I want to know at what biaxial strain in the (0001) plane the in-plane stress of Si5GeSnC5 (R3) comes to -7.2 GPa, within 1.0 GPa, and I determine this from PBE calculations run in VASP. My runs are limited to -2, -1, +1 and +2 %.

A first calculation at +1 % yields 4.2 GPa. Status: the value is too high. From physics, more stretching needs more tensile stress. I therefore ran -1 % next, which returned -4.5 GPa. A straight line through the last two runs reaches the target at about -1.6 %. The nearest available setting is -2 %, which gives -9.5 GPa. Conclusion: no available setting gives -7.2 GPa within tolerance. The results for -2 % and -1 %, which sit next to each other, fall on either side of it. -2 % comes closest with -9.5 GPa. Interpolating linearly between the two, I expect the target at about -1.5 %.